### Crystals that contain nitrogen selected by their minimum direct gap

Using SCAN in VASP 6.6.1, we calculate the minimum direct gap of 13 crystals that contain nitrogen one at a time until one reaches 3.905 eV, within 0.100 eV. All calculations start from crystal structures that were first relaxed with PBEsol.

The known mean atomic mass of each candidate is shown below.

| candidate | mean atomic mass (u) |
|---|---|
| ScInN2 (P-6m2) | 46.9 |
| Si2GeN4 (Pm) | 26.4 |
| AlN (rock salt) | 20.5 |
| Al3InN4 (I4/mmm) | 31.5 |
| InAlN2 (P3m1) | 42.5 |
| YSc3AlInN6 (Pmm2) | 37.5 |
| CaInTlN2 (Cm) | 77.5 |
| SiGeN2O (Cc) | 28.9 |
| Ge2SiN4 (Cc) | 32.8 |
| Si3N4 (Fd-3m) | 20.0 |
| Si2Ge3SnN8 (Imm2) | 36.1 |
| B3AsN2 (I-4m2) | 22.6 |
| B2PN (P3m1) | 16.7 |

The choice of candidates is guided by earlier results for crystals that contain nitrogen, in which a higher mean atomic mass usually came with a smaller minimum direct gap.

1. The search starts with SiGeN2O, whose minimum direct gap is found to be 4.308 eV.
2. Since the value is too high, we move to a crystal with a higher mean atomic mass, namely Ge2SiN4 at 32.8 u. Its result is 3.181 eV.
3. Fitting a straight line to the last two results places the target at a mean atomic mass of about 30.3 u. Among those left, Al3InN4 with 31.5 u comes closest, and the calculation returns 3.949 eV.

That crystal meets the target within the tolerance, so the search concludes here, having taken three runs.